The question is at which strain along [0001] under uniaxial stress the maximum zone-centre phonon frequency without LO shift of TaNb2C3 (R32) reaches 518 cm⁻¹, within 4 cm⁻¹. Calculations with PET-MAD-S 1.6 in UPET 0.3.1 provide the answer. Calculations are available only at -1.5, 0, +1.5 and +3 %, so the search is confined to these settings.

Starting at 0 %, the calculation gives 550 cm⁻¹. This is too high, and a single run does not show in which direction to move, so a second calculation is made at −1.5 %. It gives 577 cm⁻¹.

The straight line connecting the two latest results crosses the target at about +1.8 %, and the nearest available choice, +1.5 %, gives 521 cm⁻¹. This meets the target: at +1.5 % the value is 521 cm⁻¹, reached after three runs.